# On finding a specified effective hole mass among crystals that contain yttrium

Calculations with LDA in VASP are used to find, among 11 crystals that contain yttrium, one with an effective hole mass of 1.793 mₑ within 0.060 mₑ. Each calculation treats a single candidate. For each candidate, the table below gives the band gap obtained in previous calculations.

```
candidate,structure,band gap (eV)
LaYSc2O6,Cm,3.2
YScAl2O6,P-3m1,4.0
Y6InBN8,C2/m,0.5
YInN2,I4_1/amd,1.4
YTi2NbO8,I-4,2.5
YSc3InN5,Cm,0.6
YSc3In2N6,C2/m,0.6
YAlN2,I4_1/amd,1.0
YInAg2Te4,P222_1,0.7
LaYTa2O8,P2,3.9
RbYTe2,R-3m,1.0
```

The selection relies on a trend found earlier for crystals that contain yttrium: a larger band gap mostly accompanies a larger effective hole mass. The first candidate is Y6InBN8, whose effective hole mass comes out as 0.505 mₑ. The result falls short of the target. The next candidate is therefore LaYSc2O6, whose band gap is larger at 3.2 eV. Its result is 1.786 mₑ. With 1.786 mₑ, LaYSc2O6 satisfies the target, and the search is complete after two runs.